**A target mean nearest-neighbour distance among crystals of space group Cmm2**

Aim: among 8 crystals of space group Cmm2, find one with a mean nearest-neighbour distance of 2.4961 Å, within 0.0200 Å. Candidates are calculated one by one with PBE in CP2K 2026.2. Below, the mean atomic mass of each candidate, known in advance.

<table>
<tr><th>candidate</th><th>mean atomic mass (u)</th></tr>
<tr><td>Zr2SiGeO8</td><td>34.3</td></tr>
<tr><td>Si2GeSnO8</td><td>31.3</td></tr>
<tr><td>Zn3CdTe2S2</td><td>78.5</td></tr>
<tr><td>GaIn3Sb2P2</td><td>90.0</td></tr>
<tr><td>Hf3Ge2PbC2</td><td>114.0</td></tr>
<tr><td>ZrCo5RuGe6</td><td>71.0</td></tr>
<tr><td>Si5GeSn2</td><td>56.3</td></tr>
<tr><td>Si5Sn2Pb</td><td>73.1</td></tr>
</table>

For crystals of space group Cmm2, earlier results suggest that the mean nearest-neighbour distance is mostly larger where the mean atomic mass is higher, so the choice follows the mean atomic mass. First candidate: Si5GeSn2, with a mean nearest-neighbour distance of 2.4681 Å. To go up, the next choice is ZrCo5RuGe6, whose mean atomic mass of 71.0 u is higher. It gives 2.4689 Å. The result is too low. Next comes Si5Sn2Pb, whose mean atomic mass is higher (73.1 u). It gives 2.5096 Å. With 2.5096 Å, Si5Sn2Pb meets the target of 2.4961 Å after three runs.